The search covers 15 crystals that contain oxygen. Maximum instantaneous d-shell moment is calculated successively with PBEsol+DMFT in w2dynamics until a value within 0.10 μB of 1.89 μB is found. The calculations use structures previously relaxed with HSE06. The DMFT results are for the paramagnetic state at 600 K. Values of the maximum lasting d-shell moment, known from earlier calculations, are:

```
candidate   structure  max. lasting moment of a d shell (μB)
NaFeAs2O6          R3                                    4.7
Mg2HfTiO6          R3                                    0.0
La2MgMnO6         R-3                                    2.9
SrSc2TiO6      P4/mmm                                    0.0
La2InFeO6         R-3                                    4.7
RuPb2BiO6       Fm-3m                                    2.4
MoO2         fluorite                                    1.9
SrNiO3         P6_3mc                                    0.0
Ca2LuRuO6        C2/m                                    2.4
BiFeO3            R3c                                    4.7
BaCaInRuO6      F-43m                                    2.4
Ca2YRuO6         C2/m                                    2.4
CoAs2O6         P-31m                                    2.9
NiWO4            P2/c                                    1.9
Lu2NiO4        I4/mmm                                    1.8
```

For crystals that contain oxygen, earlier results indicate that the maximum instantaneous d-shell moment is mostly larger where the maximum lasting d-shell moment is larger. Candidates are selected accordingly. The search starts with La2InFeO6, which gives 4.72 μB. Since the value is above the target, Lu2NiO4 is chosen for its smaller maximum lasting d-shell moment (1.8 μB). Result: 1.86 μB. The crystal sought has been found, after two runs.